### Selection among crystals of space group P2_1/m that contain molybdenum by Young's modulus

Problem: which of 10 crystals of space group P2_1/m that contain molybdenum has a Young's modulus of 163.71 GPa within 8.00 GPa? The Young's modulus is calculated one candidate at a time with PET-OMat-S in UPET 0.3.1.

Earlier calculations give the following values of formation energy for the candidates.

| candidate | formation energy (eV/atom) |
|---|---|
| Ni6MoSn | −0.13 |
| VMoGe4 | −0.13 |
| Nb2CrMoN2 | −0.69 |
| AgMo | 0.40 |
| NiMoSiGe | −0.23 |
| MoSiGe | −0.26 |
| TiCo2MoSi2 | −0.68 |
| NbNi6Mo | −0.20 |
| WMoSi4 | −0.41 |
| TiMo2 | −0.08 |

The choice is guided by earlier results for crystals of space group P2_1/m that contain molybdenum, in which a higher formation energy was mostly accompanied by a lower Young's modulus.

The first candidate is Ni6MoSn, with a Young's modulus of 188.94 GPa. Since the value lies above the target, TiMo2 is chosen for its higher formation energy of −0.08 eV/atom. It yields 166.91 GPa. The tolerance is met, and this crystal is the one looked for. The search took two runs.